## Search over the biaxial strain in the (001) plane for a target density of RbCdSb (P4/nmm)

The question addressed here was at which biaxial strain in the (001) plane the density of RbCdSb (P4/nmm) would equal 5.16 g/cm³ to within 0.01 g/cm³. It was answered with rSCAN calculations in VASP. The grid of settings comprised -1.2, 0, +1.2 and +2.4 % only.

The first run, at +1.2 %, gave 5.03 g/cm³. The result was too low. It is known that stretching a crystal usually lowers its density. The search therefore moved to 0 %, and this run gave 5.10 g/cm³.

A straight line through the last two runs reached the target at about -1.0 %. The nearest available setting was -1.2 %, which gave 5.17 g/cm³. With this result inside the tolerance, the search ended.